At which biaxial strain in the (11-20) plane does the lattice thermal conductivity at 300 K of AlN (wurtzite) come to 348 W/(m K), within 2 W/(m K)? I answered this with calculations using r2SCAN in the unnamed code. Only -2.25, -1.5, -0.75 and 0 % can be used as settings.

The first run, at 0 %, gives 334 W/(m K). The value from the first run, taken at an end of the range, was too low. The settings left to try all lie on the same side of it. Of these, -0.75 % is next, with a result of 348 W/(m K). This is within the tolerance of the target, so I stopped the search here.